To find the pressure at which the minimum direct gap of Na2YAuCl6 (Fm-3m) comes to 4.612 eV (within 0.020 eV), I did a series of GLLB-SC calculations with GPAW. Relaxation of the structures was done earlier, with PBE. Only 0, 2, 4 and 6 GPa are available as settings for these runs.

The first run, at 0 GPa, gave 4.293 eV. Because the starting run was at the edge of the settings and fell short, the candidates narrowed to one side. Running 4 GPa gave 4.532 eV.

From a linear estimate through the last two runs, the target should be at about 5.3 GPa. At 6 GPa, the nearest available setting, the result was 4.611 eV. Since that falls inside the tolerance, no further runs were needed. In total it took three runs.